The c-axis Drude plasma energy of TiH2 (I4/mmm) as a function of pressure

Our task is to find the pressure that brings the c-axis Drude plasma energy of TiH2 (I4/mmm) to 3.47 eV, within 0.01 eV. Each trial is a calculation with PBEsol, run in the unnamed code. The available settings are limited to 0, 2.5, 5 and 7.5 GPa. Other settings cannot be computed.

Our first run is at 0 GPa. It yields 3.33 eV. The opening run, at one extreme of the settings, fell short of the target. Because of this, only settings on one side are left. We try 5 GPa next and obtain 3.47 eV. That is close enough to 3.47 eV, and we can stop here.